Finding a target effective electron mass among crystals that contain tin

To find a crystal with an effective electron mass of 0.49 mₑ, within 0.01 mₑ, candidates from a set of 10 crystals that contain tin are calculated one by one. The calculations use rSCAN in VASP. The geometries were not relaxed with the method used for the values here, but with PBE.

For each candidate, the band gap is already known from previous calculations. These values are listed below.

| candidate | structure | band gap (eV) |
|---|---|---|
| ZrSiGe3SnN8 | Pm | 1.79 |
| SnPbO3 | cubic perovskite | 1.75 |
| SrAl2SnO6 | P-3m1 | 1.45 |
| BaSrTiSnO6 | Pmmm | 2.84 |
| SiGe3SnPbN8 | Pm | 0.92 |
| SnSiO4 | F-43m | 3.41 |
| ZrTiSn2O6 | Amm2 | 1.85 |
| BaSr2Ti2SnO9 | P3m1 | 2.78 |
| Si2SnC3 | Imm2 | 1.41 |
| Ge2SnO6 | C2 | 3.03 |

For crystals that contain tin, the band gap and the effective electron mass have mostly risen together in earlier results. Those with a larger band gap tend to have a larger effective electron mass, and this guides the choice.

First, BaSrTiSnO6 is calculated. Its effective electron mass is 0.39 mₑ.

The last result is too low, so a crystal with a larger band gap is next: Ge2SnO6, whose band gap is 3.03 eV. It gives 0.49 mₑ.

The search stops here, since this crystal is the one that was looked for.